# Tuning the maximum zone-centre phonon frequency without LO shift of K2Ag2TeSe (P4mm) by biaxial strain in the (001) plane

At which biaxial strain in the (001) plane does the maximum zone-centre phonon frequency without LO shift of K2Ag2TeSe (P4mm) reach 147.5 cm⁻¹, within 0.6 cm⁻¹? Calculations with PBEsol in GPAW answer this. Calculations can be done at -1, 0, +1 and +2 % and at no other setting.

A first calculation at 0 % yields 143.4 cm⁻¹.

With the value too low and the direction unknown after one run, the next run is at -1 %. It yields 147.3 cm⁻¹. With this value the target of 147.5 cm⁻¹ is met, and no further run is needed.